The task is to find a band gap of 1.8 eV, within 0.2 eV, among 8 crystals of space group P3_221. Candidates are calculated one at a time using PBE+D3(BJ) in GPAW. Before these calculations, all structures were relaxed with a different method, PBEsol.

For every candidate, the mean atomic mass is known beforehand and given below.

\begin{tabular}{lr}
\hline
candidate & mean atomic mass (u) \\
\hline
SnO2 & 50 \\
AlSbO4 & 35 \\
AlBiO4 & 50 \\
Te & 128 \\
AlAsO4 & 28 \\
AlNO4 & 17 \\
SiO2 & 20 \\
AlPO4 & 20 \\
\hline
\end{tabular}

Among crystals of space group P3_221, a higher mean atomic mass has mostly gone with a smaller band gap in earlier results, and the search uses this as a guide.

The calculation for AlSbO4, the first candidate, yields a band gap of 2.8 eV. To bring the value down, the next candidate has a higher mean atomic mass. This is SnO2 at 50 u, giving 1.8 eV. This crystal falls within the tolerance and is therefore the match. The search took two runs.